The goal is an effective hole mass of 0.533 mₑ, within 0.030 mₑ. The candidates are 11 crystals that contain sulfur. We compute them one by one using SCAN in GPAW. Here is the band gap of each candidate. We know these from earlier calculations.

```
candidate   structure  band gap (eV)
Zn2Cd2SeS3       P3m1            1.6
Zn4SeS3         P-43m            2.4
Be4SeS3         P-43m            3.1
K3SF            Pm-3m            3.1
Zn4TeSeS2       P-42m            1.6
CaS         rock salt            2.8
PbS         rock salt            0.6
SrS         rock salt            2.9
Zr2Si2SO7          Cm            3.3
Cd2TeS           P3m1            0.4
MgS         rock salt            3.5
```

Earlier results for crystals that contain sulfur show a trend. Those with a larger band gap mostly have a larger effective hole mass. We use this to guide the choice.

First up is Zr2Si2SO7, which gives 1.598 mₑ. Too high. We move to PbS, whose band gap is smaller at 0.6 eV. That gives 0.135 mₑ. That is too low. So we want a crystal whose band gap is larger. We take Zn2Cd2SeS3, with a band gap of 1.6 eV. It gives 0.387 mₑ. Fit a line through the two latest results. It suggests a band gap of roughly 2.2 eV. Among the rest, Zn4SeS3 is closest with 2.4 eV. That gives 0.361 mₑ. With Zn4SeS3, we got further from the target. The rule of thumb did not hold here. The band gap clearly is not the whole story. We fell short. So we pick CaS, which has a larger band gap of 2.8 eV. The result is 0.529 mₑ. That result falls inside the tolerance. The search ends here with this crystal, after five runs.